### Determination of the strain along [010] under uniaxial stress at which Nb2C (Pnma) attains a target uniaxial stress

Calculations with vdW-DF-cx in SIESTA 5.4.2 were used to find the strain along [010] under uniaxial stress that brings the uniaxial stress of Nb2C (Pnma) to -6.14 GPa within 0.60 GPa. Calculations are available only at -1.6, -0.8, +0.8 and +1.6 %.

The initial calculation at -0.8 % yields -2.92 GPa. It is known that more stretching needs more tensile stress. As the value so far is too high, the next run used -1.6 % and yielded -6.23 GPa. The deviation from the target of -6.14 GPa is within the tolerance, and the search ends after two runs.